One by one, 10 crystals with the Heusler structure can be calculated with MACE-MPA-0 in MACE 0.3.16. The question is which of them has an elastic constant C12 of 42.7 GPa, within 8.0 GPa.

Earlier calculations supply one number per candidate, the volume per atom:

\begin{tabular}{lr}
\hline
candidate & volume per atom (Å³) \\
\hline
Lu2MgGa & 23.165 \\
GaCo2Re & 12.489 \\
Ga2AuPd & 16.449 \\
Ta2CoW & 15.691 \\
GaCoRe2 & 13.629 \\
Li2AgSb & 17.589 \\
TiAlNi2 & 12.710 \\
TiNbMo2 & 16.559 \\
TiZn2Co & 13.432 \\
Ni2AuSn & 14.776 \\
\hline
\end{tabular}

Among crystals with the Heusler structure, a larger volume per atom has mostly gone with a lower elastic constant C12 in earlier results, and the search uses this to pick candidates.

First up is Ta2CoW, which gives 190.4 GPa.

That is too high, so the next candidate should have a larger volume per atom: Lu2MgGa, at 23.165 Å³. It gives 45.0 GPa.

This crystal meets the target, and the search stops here.